**Selecting a crystal by formation energy from a set of crystals of 5 elements**

Using PBEsol calculations in the unnamed plane-wave code, one crystal at a time, we look among 14 crystals of 5 elements for a formation energy of -3.221 eV/atom, within 0.100 eV/atom.

We start from what earlier calculations have already established, namely the mean nearest-neighbour distance of each candidate, given in the table that follows.

```
candidate      structure  mean nearest-neighbour distance (Å)
BaSrHfTiO6          Pmmm                                 2.15
Ta3Nb4VC2N6           Cm                                 2.17
TiZn2Ni2SiO8        Imm2                                 1.83
EuHfAgWO6          F-43m                                 2.13
Sr2TiTaNi2As4       C222                                 2.62
AlGaCu2SeS3           P1                                 2.28
Sc3AlGaInN6           Cm                                 2.15
Si4Ge3SnPb3C5         Pm                                 2.08
MgZnCd2Te3Se          P1                                 2.59
Ni2Pt4IrRuSi8         Cm                                 2.37
LiTaNbAgTe6           Cm                                 2.78
Lu4ScAl2GaO12         R3                                 2.00
ZrTiSnPbO6          Pmm2                                 2.01
Mg4Cd4Te3SeS4       Imm2                                 2.55
```

To guide the choice, we use what earlier results for crystals of 5 elements show, namely that a larger mean nearest-neighbour distance usually comes with a higher formation energy.

First we calculate Mg4Cd4Te3SeS4 and obtain a formation energy of -0.816 eV/atom. We are above the target and therefore move to a smaller mean nearest-neighbour distance. For Lu4ScAl2GaO12, at 2.00 Å, we find -3.153 eV/atom. We have therefore found the crystal we were looking for, after two runs in total.